**The electron affinity of films that contain magnesium and a search for a chosen value**

The task is to pick, from 12 films that contain magnesium, one with an electron affinity of 1.346 eV, allowing 0.100 eV either way. The electron affinity of each candidate is calculated with TASK in VASP 6.6.1, one at a time. Keep in mind that a different method, HSE06, was used to relax the crystal structures before these calculations were done.

Earlier calculations already give the band gap of each candidate, as listed in the following table.

| candidate | crystal structure | film | band gap (eV) |
|---|---|---|---|
| SrMg2As2(11-20) | P-3m1 | 17.6 Å | 2.6 |
| MgSn2Pb2Se5(100) | Imm2 | 8.3 Å | 1.9 |
| MgNiO3(0001) | R-3 | 13.5 Å | 1.2 |
| MgZn2P2(11-20) | P-3m1 | 9.8 Å | 1.7 |
| MgTe(11-20) | NiAs type | 8.4 Å | 3.9 |
| MgGeO3(10-11) | R-3 | 4.1 Å | 4.8 |
| BaMg2As2(11-20) | P-3m1 | 13.4 Å | 2.4 |
| Mg2CdSe3(010) | Cc | 19.0 Å | 3.7 |
| MgSnPbSe3(11-20) | P3m1 | 4.1 Å | 3.1 |
| MgSiO3(110) | Cmcm | 10.3 Å | 5.6 |
| MgS(11-20) | wurtzite | 14.1 Å | 5.9 |
| Sr2MgSb2(010) | Cmc2_1 | 8.8 Å | 1.9 |

For films that contain magnesium, earlier results show that the band gap and the electron affinity mostly move in opposite directions, so that a larger band gap goes with a smaller electron affinity. We used this trend to pick the next candidate.

1. First we calculate MgZn2P2(11-20), which gives 2.938 eV.
2. We need to bring the value down, so the next crystal should have a larger band gap. We pick Mg2CdSe3(010) (3.7 eV) and get 2.796 eV.
3. Since we are above the target, we look for a larger band gap. For MgSiO3(110) it is 5.6 eV, and the result is 0.495 eV.
4. From a linear estimate based on the last two results, a band gap of about 4.9 eV should reach the target. The best match left is MgGeO3(10-11), at 4.8 eV, which gives 0.507 eV.
5. Since we are below the target, we look for a smaller band gap. For MgTe(11-20) it is 3.9 eV, and the result is 2.337 eV.

After five runs, the search ends without a match. The results so far and the rule that guided the search indicate that the crystal we want should have a band gap between 3.9 eV and 4.8 eV. None of the candidates left untried falls in that range, however. The closest result came from MgGeO3(10-11), at 0.507 eV.